Searching films with (110) faces for a target ionisation energy

We search 10 films with (110) faces for one with an ionisation energy of 5.12 eV, within 0.07 eV. Each candidate is calculated in turn with PBEsol in GPAW 26.7.0.

Here are the band gaps of the candidates, from calculations done before.

```
candidate      crystal structure              film  band gap (eV)
CuInS2(110)                I-42d             5.8 Å           0.86
HfSnS4(110)                 Imma             7.7 Å           0.90
CsKSe(110)          half-Heusler             8.5 Å           1.61
ZrO2(110)               I4_1/amd             7.1 Å           3.22
ZnSnAs2(110)               I-42d             4.1 Å           0.86
AlGa2Sb3(110)             C222_1             5.8 Å           0.35
GaP(110)             zinc blende            17.3 Å           1.02
SiGe(110)            zinc blende  13.8 Å, H-capped           0.82
TiO2(110)                   C2/m             3.6 Å           3.19
SiC(110)             zinc blende   6.2 Å, H-capped           2.33
```

Earlier work on films with (110) faces shows that their ionisation energies mostly grow with their band gaps, so the band gap of a candidate is a fair guide to its ionisation energy. The search begins with ZrO2(110). Its calculated ionisation energy is 5.90 eV. This is too high, so we go to a crystal with a smaller band gap: SiC(110), whose band gap is 2.33 eV. It gives 5.15 eV. So this is the crystal that matches the target of 5.12 eV, and the search ends.